Target: a substitution energy of 8.6 eV, within 0.4 eV, among 15 lead-doped crystals. Calculations are PBEsol in Quantum ESPRESSO, one candidate per run.

Earlier calculations give the following distances to the site's neighbours for the candidates:

\begin{tabular}{lrrr}
\hline
candidate & crystal structure & defect & mean distance to neighbours (Å) \\
\hline
SrLaAlO4 & I4mm & Pb-doped, cell of 35 atoms & 2.21 \\
Li2InPd & F-43m & Pb-doped, cell of 32 atoms & 2.77 \\
SrLaGaO4 & I4mm & Pb-doped, cell of 35 atoms & 2.26 \\
Li2TaNbO6 & R3 & Pb-doped, cell of 40 atoms & 2.50 \\
Li3N & P6/mmm & Pb-doped, cell of 32 atoms & 2.50 \\
Li2AlAg & F-43m & Pb-doped, cell of 32 atoms & 2.82 \\
InF3 & R-3c & Pb-doped, cell of 32 atoms & 2.22 \\
LaAuO2 & P6\_3/mmc & Pb-doped, cell of 32 atoms & 2.43 \\
AgHF2 & R-3m & Pb-doped, cell of 32 atoms & 2.45 \\
HfTi2N3 & I4/mmm & Pb-doped, cell of 30 atoms & 2.35 \\
LaCrO3 & R-3c & Pb-doped, cell of 40 atoms & 2.71 \\
ScAlO3 & R32 & Pb-doped, cell of 40 atoms & 2.29 \\
Sc2InN3 & Immm & Pb-doped, cell of 30 atoms & 2.40 \\
LiHg & CsCl type & Pb-doped, cell of 32 atoms & 2.89 \\
BaRh2As2 & I4/mmm & Pb-doped, cell of 25 atoms & 2.68 \\
\hline
\end{tabular}

From what I have seen before for lead-doped crystals, the substitution energy tends to fall as the distance to the site's neighbours rises. I pick candidates on that basis. Starting with Pb-doped AgHF2, I get a substitution energy of −1.1 eV. Too low. I moved to Pb-doped InF3, whose distance to the site's neighbours is smaller (2.22 Å), and got 2.5 eV. The result is below the target, so I picked Pb-doped SrLaAlO4, with a smaller distance to the site's neighbours of 2.21 Å. Result: 8.8 eV. This is within tolerance, so the search ends here after three runs.